Calculations with PBE in VASP 6.6.1 are used to locate the pressure at which the density of NbO2 (I4_1/amd) reaches 6.041 g/cm³ to within 0.010 g/cm³. Runs are limited to 0, 3, 6 and 9 GPa, and no intermediate settings are available.

A first calculation is made at 0 GPa and gives 5.755 g/cm³. Physically, pressure raises the density. As the value so far is too low, the next run was made with 3 GPa, which yields 5.854 g/cm³. A straight line through the last two runs reaches the target at about 8.7 GPa. The nearest available setting is 9 GPa, which gives 6.038 g/cm³. With this, the target of 6.041 g/cm³ is met within the tolerance, and the search stops here.